Among 12 crystals of space group Pm, one with a Debye temperature of 425.3 K within 10.0 K is sought. Candidates are calculated one after another using MACE-MPA-0 in MACE. Earlier calculations give the volume per atom of each candidate, as listed in the following table.

```
candidate	volume per atom (Å³)
In3BiAsP	31.776
CoNiIr2Si4	13.349
Ga6As4PN	20.966
Co10AgPd3	12.580
Ni3PdSiGe3	13.982
ZnCdSn2O4	16.355
ZrHfSi2	17.305
AlGaIn2O6	11.604
GeSnBiSb3Te8	31.701
TaNbV2O10	13.598
Mg3Cd5O8	15.001
NiPdIr2Si3Ge	14.389
```

Earlier calculations on crystals of space group Pm indicate that volume per atom and Debye temperature mostly move in opposite directions: a larger volume per atom usually accompanies a lower Debye temperature. The candidates are chosen accordingly.

1. NiPdIr2Si3Ge is taken first and gives 366.1 K.
2. A result below the target calls for a crystal with a smaller volume per atom. The next candidate, AlGaIn2O6 (11.604 Å³), gives 516.6 K.
3. Joining the two latest results by a straight line gives a volume per atom of roughly 13.294 Å³ for the target. Among those left, CoNiIr2Si4 (13.349 Å³) is nearest, and its result is 422.9 K.

This crystal is therefore the one sought, and the search ends.